It was to be determined at which pressure the band gap of H10C14SNO (P2_1/c) comes to 1.23 eV within 0.01 eV. Calculations were performed with the unnamed code at the r2SCAN+D3(BJ) level. The accessible settings are restricted to 0, 0.5, 1, 1.5 and 2 GPa, and no runs are possible at any other value.

At 0 GPa, a value of 1.30 eV was obtained in the first run. A value above the target was obtained in the first run, which used a setting at one end of the range. The search is therefore continued on the one remaining side, with 1 GPa. The result is 1.25 eV. Drawing a straight line through the last two points yields about 1.40 GPa for the target. The next run was therefore performed at 1.5 GPa, giving 1.23 eV. The target of 1.23 eV is thus met within the tolerance, and the search is ended after three runs.